The question here is simple: which strain along [1-100] under uniaxial stress gives ReMoSeS3 (P3m1) a transverse strain of 0.69 %, to within 0.07 %? We answer it step by step with PBE+D3(BJ) calculations in the unnamed plane-wave code. You cannot pick any setting you like, though. A run can be carried out at -3, -1.5, +1.5 and +3 % only.

The first run, at +1.5 %, gives −0.34 %.
At the moment the value is too low. It helps to recall that a crystal that is stretched in one direction usually shrinks across it. Following this, we choose −3 %, and the result is 0.68 %.
This lies within the tolerance, so the search is finished after two runs.